My goal was to find, among 13 crystals that contain oxygen, one whose density comes to 6.7 g/cm³ within 0.2 g/cm³. I ran BLYP+D3(BJ) calculations in SIESTA for one candidate at a time.

The mean atomic mass is already known for every candidate, and I list it below.

| candidate | structure | mean atomic mass (u) |
|---|---|---|
| Sr6SiGeO2 | Imm2 | 66 |
| SiO2 | C2 | 20 |
| CuSiO3 | R3c | 28 |
| NaNO2 | Imm2 | 17 |
| SiO2 | P6_222 | 20 |
| GaInCu2O4 | P-6m2 | 47 |
| Al2O3 | R-3c | 20 |
| CuAg7O4 | R-3m | 74 |
| Sr6GeCO2 | Imm2 | 64 |
| CdO | wurtzite | 64 |
| ZnSiO3 | R3c | 28 |
| MgGeO3 | R-3 | 29 |
| SrSnO3 | cubic perovskite | 51 |

Earlier results for crystals that contain oxygen show that those with a higher mean atomic mass mostly have a higher density, so I used that to guide my choice.

I started with SiO2 (P6_222), whose density came out at 2.4 g/cm³. That was too low. I tried CuAg7O4 next, with a mean atomic mass of 74 u, which is higher, and found 7.0 g/cm³. The last two points, on a straight line, suggest a mean atomic mass of about 70 u. Among those left, Sr6SiGeO2 is nearest with 66 u. It came out at 4.3 g/cm³. I've now made three runs in total and found no crystal that fits. Given the rule I followed in choosing candidates, the results point to a mean atomic mass somewhere from 66 u to 74 u, yet no remaining candidate sits in that interval. CuAg7O4 came nearest, with 7.0 g/cm³.